**Setting the volume per atom of PbZrO3 (Amm2) through the choice of strain along [100] under uniaxial stress**

For PbZrO3 (Amm2), the strain along [100] under uniaxial stress giving a volume per atom of 13.98 Å³ within 0.01 Å³ is located with PET-OMAD-S+D3(BJ) calculations in UPET. Computations were restricted to -2.4, -1.6, -0.8 and 0 %.

At 0 %, the first run yields 14.13 Å³. -1.6 % is chosen next because the value is too high and stretching a crystal usually gives it more volume. It gives 14.03 Å³. A linear estimate from the last two runs puts the target at about -2.40 %. The nearest setting available is -2.4 %, which gives 13.98 Å³. This meets the target within tolerance, which ends the search.